Finding the pressure that gives YNi2Si2 (I4/mmm) a chosen density

Calculations with MACE-MPA-0 in MACE locate the pressure at which the density of YNi2Si2 (I4/mmm) comes to 5.824 g/cm³, accepting a deviation of 0.020 g/cm³. We compute this quantity only at 0, 2, 4, 6 and 8 GPa.

The search begins at 0 GPa, which yields 5.728 g/cm³. With the current value too low, we turn to 4 GPa, because pressure raises the density. This run yields 5.910 g/cm³.

From a linear estimate, the target lies at about 2.1 GPa. The nearest setting we can use is 2 GPa, and it yields 5.821 g/cm³. With 5.821 g/cm³ at 2 GPa, the result matches the target of 5.824 g/cm³, and the search takes three runs.